Which of 9 crystals that contain molybdenum has a formation energy of -1.36 eV/atom within 0.04 eV/atom? Candidates are calculated one after the other with PBEsol in VASP 6.6.1.

Values of mean nearest-neighbour distance for each candidate, from earlier calculations, are listed below.

| candidate | structure | mean nearest-neighbour distance (Å) |
|---|---|---|
| MoPbO5 | Amm2 | 1.93 |
| ZrMoP | P-62m | 2.57 |
| MoSiGe | P4mm | 2.61 |
| NbMoCN | Pmm2 | 2.18 |
| ReMoO6 | Pmm2 | 1.85 |
| Ti2NbMoN4 | P4/mmm | 2.11 |
| AlMoSi | P3_212 | 2.57 |
| Li7Mo | Fm-3m | 2.92 |
| Zr2VMo2N5 | R3m | 2.14 |

Among crystals that contain molybdenum, a larger mean nearest-neighbour distance has mostly been found together with a higher formation energy in earlier results. This trend is used to select candidates. AlMoSi is calculated first and gives -0.46 eV/atom. The result exceeds the target. The next candidate has a smaller mean nearest-neighbour distance: Ti2NbMoN4 (2.11 Å), which gives -1.36 eV/atom. This is the required crystal. The search is complete after two runs.